## Finding the strain along [11-20] under uniaxial stress that gives Zr5Al2C3 (R-3m) a chosen volume per atom

Calculations with r2SCAN in the unnamed code are used to answer one question: at which strain along [11-20] under uniaxial stress does Zr5Al2C3 (R-3m) reach a volume per atom of 16.731 Å³, within 0.030 Å³? Runs can only be made at -3, -1.5, 0, +1.5 and +3 %.

We start at 0 %. The result is 16.566 Å³. Here the result is too low. Since stretching a crystal usually gives it more volume, we can tell where to look rather than guess. The next run uses +1.5 %, and it yields 16.715 Å³. That is close enough to 16.731 Å³, and we can stop here.